We calculate the maximum zone-centre phonon frequency without LO shift of 13 crystals of space group P4mm that contain oxygen one after the other with PET-OMAD-S in UPET 0.3.1, until a value lies within 20.0 cm⁻¹ of 1025.6 cm⁻¹.

Known values of mean atomic mass for all candidates:

```
candidate  mean atomic mass (u)
BaTiO3                    46.64
WMoO6                     46.97
BaSrTi2O6                 41.67
PbZrO3                    69.28
CrSO6                     22.51
Ba2ZrTiO6                 50.97
WTeO6                     50.93
CrWO6                     41.48
CrMoO6                    30.49
ReMoO6                    47.27
PbTiO3                    60.61
IrWMoO9                   51.33
SnPbO3                    74.78
```

Within crystals of space group P4mm that contain oxygen, earlier results link a higher mean atomic mass to a lower maximum zone-centre phonon frequency without LO shift in most cases. Candidates are chosen with this in mind.

For CrMoO6, the first candidate, the maximum zone-centre phonon frequency without LO shift comes out at 1047.2 cm⁻¹. That is too high, so a crystal with a higher mean atomic mass comes next: CrWO6, with a mean atomic mass of 41.48 u. It gives 1033.3 cm⁻¹. This is the crystal the search was looking for.